At which pressure does Mg4HfSiO8 (C2/m) have a lattice parameter a of 10.23 Å, to within 0.02 Å? Calculations with PBE in VASP 6.6.1 are used to answer this. At present, the calculations can be carried out at 0, 4, 8, 12 and 16 GPa only.

The search begins at 0 GPa, which gives 10.44 Å. Our value at this stage is too high, and pressure usually shortens the lattice parameters. The next setting is therefore 4 GPa, with a result of 10.34 Å. Using a straight line through the two latest results gives about 8.4 GPa, and the run at 8 GPa, the nearest setting, gives 10.26 Å.

Not far enough yet. Continuing in the same direction to 16 GPa gives 10.11 Å. Since 8 GPa and 16 GPa bracket the target, 12 GPa is tried next and gives 10.18 Å. No available setting gives a result within the tolerance. The target 10.23 Å falls between the results for 8 GPa and 12 GPa, two neighbours, and 8 GPa comes closest at 10.26 Å. Interpolating in a straight line gives about 9.5 GPa.